We search 12 crystals that contain manganese for a Debye temperature of 568.2 K, allowing 10.0 K. The candidates are calculated one after another with PET-OMat-S, using UPET. From earlier calculations we know the mean nearest-neighbour distance of each candidate. These values are collected below.

\begin{tabular}{lrr}
\hline
candidate & structure & mean nearest-neighbour distance (Å) \\
\hline
Mn2Zn4FePt & Pmmm & 2.66 \\
CaMnZn & P4/nmm & 2.77 \\
MnFeSb & P-62m & 2.59 \\
Li2MnCo3O8 & R3m & 1.90 \\
Mn4Sb3As & P-6m2 & 2.66 \\
MgMn3Te4 & P-43m & 2.77 \\
MnFe4Ni3Pd2 & P4mm & 2.55 \\
MnTe & rock salt & 2.88 \\
Mn2Fe9Co & P-6m2 & 2.41 \\
Zr3HfMn8 & P3m1 & 2.58 \\
Nb2MnGe & Ama2 & 2.55 \\
Mn4N & Pm-3m & 2.03 \\
\hline
\end{tabular}

The choice is guided by earlier results for crystals that contain manganese, in which a larger mean nearest-neighbour distance mostly comes with a lower Debye temperature.

The search starts with Mn2Zn4FePt, which gives 333.2 K.

The value falls short of the target, which points to a crystal with a smaller mean nearest-neighbour distance. Mn2Fe9Co has 2.41 Å, and its calculation gives 567.9 K.

The search is therefore complete after two runs, and this crystal is the answer.